The question here is at which strain along [110] under uniaxial stress the minimum direct gap of GaP (zinc blende) reaches 1.123 eV, within 0.020 eV. We answer it with PBE calculations in GPAW. The set of settings that can be run is fixed to 0, +1.5, +3 and +4.5 %.

We start at 0 % and get 1.472 eV. With the first run at the end of the range already too high, every remaining candidate lies on one side. The workflow picks +1.5 % and obtains 1.352 eV.

Going by a straight line through the two latest results, the target should be at roughly +4.4 %. So we take +4.5 %, the nearest available, and obtain 1.110 eV. This meets the target within the tolerance. The search took three runs in total.